For Co2Ni2Pd (R-3m), the pressure is to be found at which the mean nearest-neighbour distance comes to 2.387 Å, with a tolerance of 0.003 Å. The runs are done with PBEsol in VASP. The runs are restricted to 0, 5, 10 and 20 GPa.

The first run is made at 0 GPa, and 2.448 Å is obtained. Because pressure usually brings the atoms closer together, a value that is too high indicates on which side the next setting should lie. The setting 10 GPa was taken and yielded 2.416 Å. The last two runs are joined by a straight line, which meets the target at about 19.1 GPa. The nearest setting, 20 GPa, gives 2.389 Å. With this, the target of 2.387 Å is met within the tolerance, and the search is ended.